Which of 13 crystals that contain cadmium reaches a Debye temperature of 138 K, within 7 K? To answer this, I computed the Debye temperature of one candidate at a time with PBEsol in VASP 6.6.1.

From earlier calculations, I compiled the mean nearest-neighbour distance of all candidates, as listed below.

\begin{tabular}{lrr}
\hline
candidate & structure & mean nearest-neighbour distance (Å) \\
\hline
MgCd3Te2S2 & R3m & 2.59 \\
Zn3CdSe3S & R3m & 2.41 \\
CdSnSb2 & P3m1 & 2.79 \\
ZrCdAu6Se6 & R3 & 2.52 \\
Be4CdTe5 & I-4m2 & 2.48 \\
BaCd3F8 & Pm-3m & 2.39 \\
Be3Cd3Se5S & P3m1 & 2.32 \\
KCdBi & P4/nmm & 3.21 \\
Mg3Zn2CdS6 & C2 & 2.40 \\
LiCdSb & P6\_3mc & 2.88 \\
CdHg2Se3 & Cmc2\_1 & 2.65 \\
Mg6CdO7 & I4/mmm & 2.09 \\
Zn3CdSe8 & R-3 & 2.47 \\
\hline
\end{tabular}

Within crystals that contain cadmium, earlier calculations show that the Debye temperature mostly moves against the mean nearest-neighbour distance, such that a larger mean nearest-neighbour distance means a lower Debye temperature. The search followed this trend.

I began with BaCd3F8 and found a Debye temperature of 267 K. The value exceeds the target. I therefore chose a candidate with a larger mean nearest-neighbour distance, namely MgCd3Te2S2 (2.59 Å), and obtained 187 K. A straight line through the last two results puts the target at a mean nearest-neighbour distance of about 2.71 Å. Of the remaining candidates, CdHg2Se3 comes closest, at 2.65 Å, and it gave 153 K. This is too high, so I turned to a crystal with a larger mean nearest-neighbour distance: CdSnSb2, whose mean nearest-neighbour distance is 2.79 Å. It gave 143 K. This matches the target of 138 K within the tolerance, so the search ended here after four runs.